**Search over strain along [001] under uniaxial stress for a target density of BiClO (P4/nmm)**

This search looks for the strain along [001] under uniaxial stress at which BiClO (P4/nmm) reaches a density of 7.655 g/cm³, within 0.010 g/cm³. I ran the calculations with r2SCAN+D4 in VASP. My runs are restricted to a fixed set of settings, namely -2, -1, 0, +1 and +2 %.

I started at 0 % and obtained 7.706 g/cm³.

So far the result is too high. It is known that stretching a crystal usually lowers its density. On that basis I continued with +2 %, which gave 7.601 g/cm³.

A straight line through the last two runs reaches the target at about +1.0 %. The nearest available setting is +1 %, which gave 7.654 g/cm³.

The result lies within the tolerance of the target, so no further runs are needed.

The table below lists all runs described above in the order in which I made them.

```
strain (%)  density (g/cm³)
0                     7.706
2                     7.601
1                     7.654
```